# Control of the mean nearest-neighbour distance of NaCl (rock salt) by the share of Cl replaced by Br

At which share of Cl replaced by Br does the mean nearest-neighbour distance of NaCl (rock salt) reach 2.860 Å, within 0.009 Å? PBE calculations in CP2K 2026.2 answer this. Calculations are available only at the following settings: 0, 25, 50, 75 and 100 %.

The search begins at 50 %, with a result of 2.953 Å. The result lies above the target, and one run cannot show which way to move. The run at 25 % gives 2.911 Å. The last step fell short of the target, so the search continues to 0 %, which gives 2.863 Å. With this value inside the tolerance, the search is complete after three runs.